Suppose we need the volume per atom of Ga2TeS2 (I4_1md) to be 25.3 Å³, to within 0.1 Å³. At which biaxial strain in the (001) plane does that happen? Calculations with MACE-MPA-0+D3(BJ) in MACE 0.3.16 can tell us. In this tutorial, the only settings we can run are -3.6, -2.4, -1.2 and 0 %.

The first calculation, at 0 %, gives 25.7 Å³. So far the value is too high. Since stretching a crystal usually gives it more volume, the next setting should lie on the side this points to, so we try −1.2 %. It gives 25.2 Å³. This result is close enough to the target of 25.3 Å³, and the search stops here after two runs. An interpolation between the runs suggests that exactly 25.3 Å³ lies at about −0.96 %.